This page records a search for the biaxial strain in the (001) plane at which the density of FeCo3Ni (Cm) comes to 8.930 g/cm³, with a tolerance of 0.010 g/cm³. All runs use PET-OMat-S in UPET 0.3.1. We can run calculations at -2.25, -1.5, -0.75 and 0 % and at no other settings.

At 0 %, the first value obtained is 8.786 g/cm³. The current value is too low. It is known that stretching a crystal usually lowers its density, so −0.75 % is the sensible next step. The run at −0.75 % gives 8.852 g/cm³.

A linear estimate from the last two runs gives about −1.64 %. The nearest setting we can use is −1.5 %, and it yields 8.924 g/cm³. This meets the target of 8.930 g/cm³ within the tolerance, so no further runs are needed.